# Which of the crystals of three elements has the wanted minimum direct gap

The task is to find, among 10 crystals of three elements, a crystal whose minimum direct gap is 9.1 eV within 0.2 eV. Calculations with HSEsol in VASP 6.6.1 treat one candidate after another. The geometries come from an earlier relaxation with LDA.

The candidates and their known mean atomic masses are as follows.

```
candidate,mean atomic mass (u)
Si3Ge4Sn (P-43m),61.69
Cd3SeS2 (P3m1),80.05
ScInN2 (C2/m),46.95
YNbO4 (P-4m2),40.97
BaZrO3 (cubic perovskite),55.31
ZnHgSe2 (R3m),105.98
TaNbO5 (Pm),50.55
NaYF4 (R-3m),31.31
Cd6TeSe5 (R3),99.74
LiNbO3 (R-3c),29.57
```

The choice of candidate follows a pattern seen earlier for crystals of three elements. Where the mean atomic mass is higher, the minimum direct gap is mostly smaller.

1. We begin with BaZrO3. Its minimum direct gap comes out as 4.9 eV.
2. Too low. The next candidate should have a lower mean atomic mass, so we take NaYF4 (31.31 u). Its result is 9.1 eV.

This crystal is therefore the one sought, and the search ends after two runs.